We search for the pressure that brings the volume per atom of Al (fcc) to 14.65 Å³ within 0.09 Å³, using PET-OMat-S in UPET. The available runs cover 0, 3, 6, 9 and 12 GPa and no settings in between.

We start at 0 GPa and obtain 16.42 Å³. The current result is too high, and pressure lowers the volume per atom. The search therefore tries 3 GPa next and obtains 15.85 Å³. A linear estimate from the last two results points to roughly 9.3 GPa, so the next run goes to 9 GPa, the closest available setting, and returns 14.98 Å³. From the last two runs, a linear estimate gives about 11.3 GPa. The closest setting is 12 GPa, and it gives 14.61 Å³. This lies within the tolerance around the target of 14.65 Å³, so the search stops after four runs.

The table below gives the full sequence of runs, in the order in which we made them.

<table>
<tr><th>pressure (GPa)</th><th>volume per atom (Å³)</th></tr>
<tr><td>0</td><td>16.42</td></tr>
<tr><td>3</td><td>15.85</td></tr>
<tr><td>9</td><td>14.98</td></tr>
<tr><td>12</td><td>14.61</td></tr>
</table>